The task: among 10 crystals of space group P3m1, find one with a maximum zone-centre phonon frequency without LO shift of 599 cm⁻¹, within 20 cm⁻¹. Each candidate takes a MACE-MPA-0 calculation in MACE 0.3.16, run one after another.

The table below lists the mean nearest-neighbour distance of every candidate, taken from earlier calculations.

| candidate | mean nearest-neighbour distance (Å) |
|---|---|
| FeCoPd | 2.512 |
| GaBAsN | 1.828 |
| Cd3HgSeS3 | 2.598 |
| HgCdSe2 | 2.707 |
| Ag2Pd7Sn3 | 2.761 |
| MgCd2CoO4 | 2.046 |
| HfNb2CN2 | 2.233 |
| SrZn2AsP | 2.633 |
| PtSnPbC | 2.367 |
| Si3C13 | 1.646 |

In earlier results for crystals of space group P3m1, the maximum zone-centre phonon frequency without LO shift mostly falls as the mean nearest-neighbour distance rises, so a larger mean nearest-neighbour distance points to a lower maximum zone-centre phonon frequency without LO shift. This guides our choice.

Starting with SrZn2AsP, we get a maximum zone-centre phonon frequency without LO shift of 254 cm⁻¹.

Since the value is too low, the next candidate has a smaller mean nearest-neighbour distance: HfNb2CN2 with 2.233 Å, giving 569 cm⁻¹.

That is too low, so the next crystal should have a smaller mean nearest-neighbour distance: MgCd2CoO4, with 2.046 Å. It gives 552 cm⁻¹.

This is a step in the wrong direction: MgCd2CoO4 breaks the rule of thumb. More than mean nearest-neighbour distance matters here, and we keep looking. Since the value is too low, the next candidate has a smaller mean nearest-neighbour distance: GaBAsN with 1.828 Å, giving 591 cm⁻¹.

That matches 599 cm⁻¹ closely enough, and we have found our crystal.